Adjusting the strain along [0001] under uniaxial stress to reach a wanted transverse strain in Al2GaP3 (P3m1)

Problem: at which strain along [0001] under uniaxial stress does the transverse strain of Al2GaP3 (P3m1) reach 0.378 %, within 0.040 %? We answer this with calculations using MACE-MPA-0 in MACE 0.3.16. Only the settings -1.6, -0.8, +0.8 and +1.6 % are available for the calculations.

A first calculation at -0.8 % yields 0.182 %. Physics helps here: a crystal that is stretched in one direction usually shrinks across it. The current value is too low. So we move to -1.6 %. Its result is 0.367 %. The result agrees with the target 0.378 % within the tolerance. We stop after two runs.